Bulk modulus across crystals of space group Cmmm that contain oxygen

Among 12 crystals of space group Cmmm that contain oxygen, I searched for one with a bulk modulus of 162 GPa, within 3 GPa. The calculations used MACE-MPA-0 in MACE, one candidate per run.

Each candidate's volume per atom is known from earlier calculations, as follows:

| candidate | volume per atom (Å³) |
|---|---|
| TiSnO4 | 11.63 |
| TiIrO4 | 11.09 |
| TaNiO4 | 11.52 |
| TaRu3O8 | 11.22 |
| Bi4TeSO4 | 19.22 |
| HfSnO4 | 12.69 |
| ZrSnO4 | 13.05 |
| ScTi3O4 | 10.33 |
| NbRuO4 | 11.67 |
| SiGeO4 | 8.87 |
| BaSrHf2O6 | 14.49 |
| NaTa2O5 | 12.57 |

For crystals of space group Cmmm that contain oxygen, earlier results link the two properties in opposite directions. Those with a larger volume per atom mostly have a lower bulk modulus. I picked candidates on that basis.

I started with ScTi3O4, which gives 214 GPa. That is too high. So the next candidate has a larger volume per atom: ZrSnO4, at 13.05 Å³. It gives 183 GPa. Joining the last two results with a straight line, the target falls at a volume per atom of about 14.89 Å³. Of the remaining crystals, BaSrHf2O6 is closest, at 14.49 Å³. It gives 154 GPa. The short answer is that the search found nothing. In total it took three runs. Based on what we computed and on the search rule, the volume per atom we need lies between 13.05 Å³ and 14.49 Å³. I went through the candidates we had not tried yet. None of them has a volume per atom in that range. The best we got was 154 GPa, for BaSrHf2O6.